For MgZrO3 (Cm), we search for the biaxial strain in the (001) plane that yields a volume per atom of 11.819 Å³ within 0.030 Å³, running PBE calculations in VASP. We restrict the runs to -3.6, -2.4, -1.2 and 0 %, and no intermediate settings are computed.

Starting at 0 %, we find 12.346 Å³. The search now has a value that is too high. Because stretching a crystal usually gives it more volume, it turns to −2.4 %, and this run produces 12.010 Å³. The linear estimate from the last two runs points to about −3.8 %. We run the nearest available setting, −3.6 %, and obtain 11.833 Å³. The value now falls within the tolerance, which ends the search after three runs.